## Finding the biaxial strain in the (010) plane that brings Ga3As2P (Cc) to a chosen band gap

To find where the band gap of Ga3As2P (Cc) comes to 2.061 eV, within 0.030 eV, we vary the biaxial strain in the (010) plane and calculate each setting with PBE0@PBE in GPAW. All calculations start from crystal structures that r2SCAN has already relaxed. Each candidate setting must come from this list: 0, +0.75, +1.5 and +2.25 %.

The search opens at +2.25 % with a result of 1.874 eV. The search starts at an extreme setting, and the value there is too low. That leaves only one direction to go. Setting +0.75 % comes next and yields 2.214 eV. A straight line through the last two runs reaches the target at about +1.43 %. The nearest available setting is +1.5 %, and it gives 2.046 eV. The value falls inside the tolerance around the target, which ends the search after three runs.